The aim was to find, among 12 crystals that contain sulfur, one whose volume per atom is 26.24 Å³ to within 0.30 Å³. I used PBE+D3(BJ) in ABINIT and calculated one candidate at a time. I already had the mean atomic mass for each candidate, as given below.

```
candidate,structure,mean atomic mass (u)
GaS,NiAs type,50.9
AlInS3,Cm,47.6
In2SeS,P-3m1,85.2
InS,C2/m,73.4
Hg3Bi2S2Cl8,C2/m,91.2
Sn2SeS3,P3m1,68.8
Al4SeS3,P3m1,35.4
Hg3TeS2,C2,132.2
BiSbTe2S,R3m,123.6
GaInS2,P-6m2,62.2
Ga4Te2SeS,Cm,80.6
AlGa3Te2SeS,P3m1,75.3
```

Among crystals that contain sulfur, earlier results show that those with a higher mean atomic mass mostly have a larger volume per atom. I used this to guide the choice. I started with AlInS3, which gives 20.72 Å³. That is too low, so I turned next to a crystal with a higher mean atomic mass: Hg3Bi2S2Cl8, whose mean atomic mass is 91.2 u. It gives 26.77 Å³. The linear estimate from the last two results is a mean atomic mass of about 87.4 u. Among the remaining crystals, In2SeS with 85.2 u is nearest, and its result is 27.92 Å³. Against the rule of thumb, In2SeS took the result further from the target. The mean atomic mass alone does not decide the outcome, and the search goes on. Since the result is too high, the next candidate has a lower mean atomic mass. I chose Sn2SeS3 (68.8 u), which gives 23.36 Å³. A straight line through the last two results puts the target at a mean atomic mass of about 79.2 u. Of the remaining candidates, Ga4Te2SeS comes closest (80.6 u), and it gives 26.47 Å³. This is the crystal sought, with a value that matches 26.24 Å³ within the tolerance.